We calculate the mean nearest-neighbour distance of BN (zinc blende) with GFN1-xTB in tblite at several values of the biaxial strain in the (110) plane, and stop when it reaches 1.5357 Å within 0.0020 Å. At present the workflow accepts just the settings -3, -2, -1 and 0 %.

The first result is 1.5240 Å, at −3 %. The current value is too low, and stretching a crystal usually moves its atoms apart. The next run therefore uses −1 % and returns 1.5502 Å. A linear estimate from the last two runs puts the target near −2.1 %. We run the nearest available setting, −2 %, and get 1.5369 Å. This falls within the tolerance, which completes the search in three runs.